**Finding the strain along [0001] under uniaxial stress that gives ZrVCN (R3m) its target transverse strain**

We want the strain along [0001] under uniaxial stress at which the transverse strain of ZrVCN (R3m) comes to -0.14 %, give or take 0.03 %. Calculations with SevenNet-l3i5 in SevenNet should tell us. The settings available for runs are -1, -0.5, +0.5 and +1 %, and only those.

The first run, at -1 %, gives 0.31 %. So far the result is too high. We know that a crystal that is stretched in one direction usually shrinks across it, so that points to +0.5 % as the next setting. It gives -0.15 %. Good enough: it is inside the tolerance band around -0.14 %, so no further runs are needed. Interpolated between runs, the setting for exactly -0.14 % comes to about +0.467 %.